The task is to pick, from 10 crystals of space group R-3, one with an electronic permittivity of 5.2, allowing 0.1 either way. The electronic permittivity of each candidate is calculated with PBEsol in VASP, one at a time. The following table gives, for each candidate, the minimum direct gap found in earlier calculations.

```json
[
  {"candidate": "LuSbO3", "minimum direct gap (eV)": 3.02},
  {"candidate": "MgTiB2O6", "minimum direct gap (eV)": 2.96},
  {"candidate": "Sc2O3", "minimum direct gap (eV)": 4.11},
  {"candidate": "Li8HfO6", "minimum direct gap (eV)": 5.67},
  {"candidate": "Sr2TaBiO6", "minimum direct gap (eV)": 2.33},
  {"candidate": "ZrCdO3", "minimum direct gap (eV)": 3.30},
  {"candidate": "RbAsF6", "minimum direct gap (eV)": 5.21},
  {"candidate": "ScAlO3", "minimum direct gap (eV)": 4.60},
  {"candidate": "KNbO3", "minimum direct gap (eV)": 4.02},
  {"candidate": "ZnSiO3", "minimum direct gap (eV)": 4.06}
]
```

Our choice was guided by earlier results for crystals of space group R-3, which show that those with a larger minimum direct gap mostly have a lower electronic permittivity. The first candidate is Sc2O3, and its electronic permittivity comes out as 4.6. We need to bring the value up, so the next crystal should have a smaller minimum direct gap. We pick LuSbO3 (3.02 eV) and get 5.3. This crystal fulfils the target of 5.2. It is the one we were looking for, found after two runs.